The goal is a crystal with a band gap of 2.14 eV, within 0.20 eV. The candidates are 13 crystals that contain oxygen. We compute them one after another with PBEsol+D3 in SIESTA.

Known values of the mean nearest-neighbour distance, from earlier calculations, are listed for each candidate in the table.

| candidate | structure | mean nearest-neighbour distance (Å) |
|---|---|---|
| Zn2CdO3 | Cmc2_1 | 1.998 |
| Zn2In2O5 | P6_3/mmc | 2.015 |
| Cu2O | Pn-3m | 1.822 |
| AlGaAg2O4 | P-3m1 | 1.989 |
| BPO4 | I-4 | 1.484 |
| AlGaCu2O4 | P-3m1 | 1.875 |
| Al2O3 | R-3 | 1.850 |
| Zn4S3O | Cm | 2.144 |
| NaO | P-62m | 1.939 |
| LaB2ClO4 | P-1 | 1.663 |
| MgO2 | Pa-3 | 1.688 |
| Mg3Zn3Se4O2 | R32 | 2.262 |
| Ca6Si2SO | C2/m | 2.505 |

The choice of candidates follows a trend in earlier results for crystals that contain oxygen. There, a larger mean nearest-neighbour distance mostly comes with a smaller band gap. Cu2O is calculated first. The result is 0.54 eV. The result undershoots. A smaller mean nearest-neighbour distance should help, so we take LaB2ClO4 (1.663 Å). It returns 4.61 eV. A linear estimate from the last two results suggests a mean nearest-neighbour distance near 1.759 Å. The closest remaining candidate is MgO2, with 1.688 Å. Its result is 3.78 eV. The search ends without a match. The results so far and the search rule place the wanted crystal at a mean nearest-neighbour distance between 1.688 Å and 1.822 Å. No untried candidate has a mean nearest-neighbour distance in that range. The closest result was that of Cu2O, at 0.54 eV.